The question is which biaxial strain in the (0001) plane brings the minimum direct gap of Al3SbAs2 (P3m1) to 0.511 eV, within 0.008 eV. It is answered by LDA calculations carried out with GPAW 26.7.0. Runs are available at -1, -0.5, 0, +0.5 and +1 % and at no intermediate or further settings.

The first run, at 0 %, gives 0.429 eV. Because the value is too low and one point does not give the direction, the next run is at -1 %. The result is 0.509 eV. The target is reached at -1 %, where the value is 0.509 eV.